To find out which strain along [100] under uniaxial stress gives TaNbRu6 (P4/mmm) a transverse strain of -0.489 %, within 0.060 %, we carry out a series of PET-OMat-S calculations in UPET. Calculations are available only at the following settings: -1.5, -0.75, +0.75 and +1.5 %.

At +0.75 %, the first run gives -0.270 %.

With the result too high, we can rely on a simple physical fact: a crystal that is stretched in one direction usually shrinks across it. The setting that this suggests next is +1.5 %, and it gives -0.530 %.

That is close enough to the target of -0.489 %, and the search stops.

For reference, an interpolation between the runs gives about +1.382 % for exactly -0.489 %.